Among 11 films that contain sodium, we look for one whose ionisation energy is 5.3 eV, allowing 0.1 eV. Each candidate's ionisation energy is calculated in turn using PBE in CP2K.

The following table gives the band gap of every candidate, as found in earlier calculations.

| candidate | crystal structure | film | band gap (eV) |
|---|---|---|---|
| NaCaLaI6(11-20) | P312 | 7.9 Å | 2.893 |
| KNa2AuO2(001) | Pnnm | 5.9 Å | 0.860 |
| NaLuO2(001) | I4_1/amd | 10.1 Å | 2.900 |
| Na3PSe4(100) | P-42_1c | 18.4 Å | 1.225 |
| Na2ZnGeO4(010) | C2/m | 6.1 Å | 2.368 |
| NaBr(001) | rock salt | 15.1 Å | 4.128 |
| NaH(001) | rock salt | 7.2 Å | 3.354 |
| CsNa2BO3(100) | – | 9 Å, O at the surface | 1.642 |
| Na2TaNbO6(11-20) | R-3 | 11.1 Å | 2.811 |
| Na2La2Sb2O(100) | Imm2 | 9.4 Å | 0.345 |
| NaTaO3(001) | Pnma | 5.5 Å | 3.436 |

Earlier results for films that contain sodium show that those with a larger band gap mostly have a higher ionisation energy, and we use this to guide the choice of the next candidate.

Beginning with KNa2AuO2(001), we find an ionisation energy of 3.2 eV. Since the result is below the target, we turn to a crystal with a larger band gap, namely Na2TaNbO6(11-20) (2.811 eV). It gives 6.4 eV. Drawing a straight line through the last two results, we expect the target near a band gap of 2.140 eV. The closest remaining candidate is Na2ZnGeO4(010) (2.368 eV), which yields 5.3 eV. We have therefore found the crystal in question and can stop here.